## Tuning the volume per atom of BP (zinc blende) by strain along [111] under uniaxial stress

Calculations with PBEsol in Quantum ESPRESSO are used to find the strain along [111] under uniaxial stress that gives BP (zinc blende) a volume per atom of 11.70 Å³, with a tolerance of 0.02 Å³. Runs are available at -1, 0, +1 and +2 % and at no intermediate or further settings.

Starting at 0 %, the calculated value is 11.55 Å³. Because stretching a crystal usually gives it more volume, a value that is too low indicates which side to search. The next setting was +2 %, and the result was 11.74 Å³. The next setting, +1 %, lies between 0 % and +2 %, where the results are on either side of the target. It gives 11.64 Å³. The results for the neighbouring settings +1 % and +2 % enclose 11.70 Å³, but both miss it by more than the tolerance. The search therefore finds no suitable setting. The closest value is 11.74 Å³ for +2 %, and a straight line between the two results gives about +1.6 %.